## Search over the biaxial strain in the (001) plane for a specified strain normal to the plane in MgGeN2 (Pna2_1)

This workflow searches for the biaxial strain in the (001) plane that brings the strain normal to the plane of MgGeN2 (Pna2_1) to -0.983 % (tolerance 0.100 %). Each run is a PBEsol calculation in VASP. No intermediate settings are available, as runs are limited to -1.5, -0.75, +0.75 and +1.5 %.

Starting at -0.75 % gives a value of 0.480 %.

At this point the result is too high. It is known that a crystal that is stretched in a plane usually gets thinner across it, so the search moves to +0.75 %, obtaining -0.490 %.

The last two runs, joined by a straight line, point to about +1.51 %. Running at the nearest available setting, +1.5 %, gives -0.989 %.

This lies within the tolerance, so the search ends.

The following table records each of the runs in turn, from first to last.

<table>
<tr><th>strain (%)</th><th>normal strain (%)</th></tr>
<tr><td>-0.75</td><td>0.480</td></tr>
<tr><td>0.75</td><td>-0.490</td></tr>
<tr><td>1.5</td><td>-0.989</td></tr>
</table>